## Selecting from crystals that contain tin by band gap

Calculations with WC in ABINIT were made, one candidate at a time, to find which of 15 crystals that contain tin reached a band gap of 1.686 eV, within 0.070 eV. The structures used here had previously been relaxed with PBE.

The search made use of the mean atomic mass, known for every candidate, as listed in the following table.

```
candidate           mean atomic mass (u)
SnO2 (P4_2/mnm)                    50.24
MgSiGeSnN4 (P1)                    37.47
SnPbO3 (Amm2)                      74.78
Si9SnC2 (P3)                       32.96
Nb2SnC (P6_3/mmc)                  79.13
SnO2 (P6_222)                      50.24
SiSn (zinc blende)                 73.40
GeSnSe2 (Pm)                       87.32
CoRu2Sn (Heusler)                  94.95
HfSnO4 (P-4m2)                     60.20
Si3Ge2Sn (P3m1)                    58.04
ZnSnN2 (R3m)                       53.03
SnPb3S4 (Cmmm)                    108.57
Sr2HfSnO6 (C2/m)                   56.84
Ba2RuSnO6 (P4/mmm)                 59.04
```

Earlier results for crystals that contain tin showed that those with a higher mean atomic mass mostly had a smaller band gap, and this guided the choice of candidates.

1. Starting with SnPbO3, the band gap was found to be 0.742 eV.
2. The value fell short of the target, and Sr2HfSnO6, whose mean atomic mass of 56.84 u was lower, was calculated next. It gave 3.712 eV.
3. From the last two results, a straight line suggested a mean atomic mass of about 69.08 u. Among those left, SiSn was nearest at 73.40 u, and its result was 0.293 eV.
4. Based on a linear estimate from the last two results, the target corresponded to a mean atomic mass of about 66.65 u. Next came HfSnO4, the nearest remaining candidate (60.20 u), which gave 1.690 eV.

The search therefore ended with this crystal, which came within the tolerance of the target.